# Band gap among crystals of space group R-3m

The question addressed here is which of 12 crystals of space group R-3m has a band gap of 2.2 eV, within 0.2 eV. The band gap is calculated for one candidate at a time with HSE03 in VASP. Structural relaxation preceded these calculations and was performed with PBE.

Each candidate's mean atomic mass has been determined previously and is shown below.

| candidate | mean atomic mass (u) |
|---|---|
| Pb2SeS | 131.4 |
| Si2Ge3SnN8 | 36.1 |
| Ge3Sn3N8 | 49.0 |
| Si3Ge3N8 | 29.6 |
| SiGe3 | 61.5 |
| GeSnTe2 | 111.6 |
| InCuO2 | 52.6 |
| Li4ICl3 | 32.6 |
| GaAlN2 | 31.2 |
| CaTi4S8 | 37.5 |
| CaTi4Se8 | 66.4 |
| Na2BrCl | 40.3 |

Among crystals of space group R-3m, previous calculations indicate that a higher mean atomic mass generally accompanies a smaller band gap. The search is directed accordingly. Starting with Pb2SeS, the calculated band gap amounts to 0.8 eV. Since the value falls short of the target, the search turns to a crystal with a lower mean atomic mass, namely GeSnTe2 (111.6 u). The result is 0.4 eV. Against the expectation from the rule of thumb, GeSnTe2 gives a value further from the target. The mean atomic mass is therefore not the sole factor, and the search proceeds. As the result is too low, CaTi4Se8 is chosen next, its mean atomic mass of 66.4 u being lower. It produces 0.0 eV. The result for CaTi4Se8 moved away from the target, contrary to the rule of thumb, which shows that the mean atomic mass does not determine the outcome alone. The search continues nonetheless. As the result is too low, Si3Ge3N8 is chosen next, its mean atomic mass of 29.6 u being lower. It produces 2.7 eV. A linear estimate from the last two results puts the target near a mean atomic mass of 36.4 u. Of the candidates still available, Si2Ge3SnN8, at 36.1 u, is closest, and its calculation yields 2.2 eV. This crystal thus satisfies the condition of the search, which ends here.